# Formation energy across crystals that contain magnesium: progress toward a match

We have been working through 14 crystals that contain magnesium to find one with a formation energy of -1.1869 eV/atom, within 0.1000 eV/atom, by calculating the formation energy of each candidate in turn with PBE in SIESTA 5.4.2.

The volume per atom of each candidate is known from earlier calculations and is listed in the table below.

| candidate | volume per atom (Å³) |
|---|---|
| CaMgF4 (P4/mmm) | 12.3 |
| Mg4HfSiO8 (F-43m) | 10.9 |
| CsMgI3 (P6_3/mmc) | 43.0 |
| MgAg4Sn (F-43m) | 20.3 |
| MgGe2O5 (P-1) | 10.7 |
| Mg2ZnGeO4 (P2/m) | 10.9 |
| CaMgO4 (P2_1/c) | 11.6 |
| MgCu4S5 (R3m) | 19.1 |
| SrMg2 (P6_3/mmc) | 31.3 |
| Mg5TeSeS3 (R3m) | 26.4 |
| CaLi2MgP2O8 (P-3) | 10.8 |
| MgCdW2O8 (P2) | 12.3 |
| MgZn4GaOs2 (R-3m) | 14.6 |
| Mg4Hf2SiSnN8 (P1) | 13.6 |

Within crystals that contain magnesium, earlier results show the volume per atom and the formation energy rising together for the most part, with a larger volume per atom mostly meaning a higher formation energy, and this informed the order of the search. Our starting point was MgGe2O5, for which the calculation gave -1.9031 eV/atom. As that fell short of the target, MgCu4S5 followed, a crystal with a larger volume per atom (19.1 Å³), and it gave -0.4019 eV/atom. Drawing a straight line through the two most recent results points to a volume per atom of roughly 14.7 Å³. Among the candidates left, MgZn4GaOs2 lies closest, at 14.6 Å³, and its calculation returned 0.1351 eV/atom. The value for MgZn4GaOs2 went the wrong way, contrary to the rule we had assumed, so other influences besides the volume per atom must play a part. We kept searching. With the value above the target, we moved to CaLi2MgP2O8, whose volume per atom of 10.8 Å³ is smaller, and found -2.5407 eV/atom. This is too low, so we turned next to a crystal with a larger volume per atom, namely Mg4Hf2SiSnN8, whose volume per atom is 13.6 Å³. It gave -1.1465 eV/atom. This is the crystal that was sought, so the search ended here after five runs.